For InAs (zinc blende), the share of As replaced by Sb is sought that gives a volume per atom of 33.44 Å³, with a tolerance of 0.30 Å³. All runs use PET-MAD-S 1.6 in UPET 0.3.1. The protocol allows calculations at 0, 25, 50, 75 and 100 % and at no intermediate or further settings.

At 0 % the first result is 28.41 Å³.
Since the result at the extreme setting was already too low, the search continues on the one remaining side with 25 %, which gives 29.97 Å³.
Estimate (straight line through the last two runs): about 81 %. Next run at 75 %, nearest available. Result: 33.24 Å³.
That lies within the tolerance, and no further runs are needed.